**Searching crystals that contain oxygen for a chosen minimum direct gap**

Here the goal is a minimum direct gap of 3.33 eV, to within 0.10 eV, and the candidates are 11 crystals that contain oxygen. Using HSE06@PBE in GPAW 26.7.0, we calculate them one at a time. Before these calculations, the structures had been relaxed with PBEsol. Here is the known mean atomic mass for each candidate:

| candidate | structure | mean atomic mass (u) |
|---|---|---|
| CaSO4 | F-43m | 23 |
| Sr2WO5 | C2/m | 55 |
| LiAlGeO4 | I-4 | 24 |
| Y2GaInO6 | R3 | 46 |
| MgZnIr4O8 | F-43m | 70 |
| TlSbO3 | R-3 | 75 |
| CaHfAl2O6 | R32 | 37 |
| HfSnPb2O6 | P4/m | 81 |
| Cd3Te3O10 | P2_1 | 55 |
| Bi2SO2 | P-3m1 | 96 |
| CsNaH2O2 | Pm | 32 |

Past results for crystals that contain oxygen point the way, since a higher mean atomic mass in these crystals has mostly come with a smaller minimum direct gap.

Our first calculation, for CaHfAl2O6, gives 5.79 eV. The result is above the target, so we turn to a crystal with a higher mean atomic mass, namely TlSbO3 (75 u), which gives 3.27 eV. With this result, the search is over: this is the crystal we wanted, found after two runs.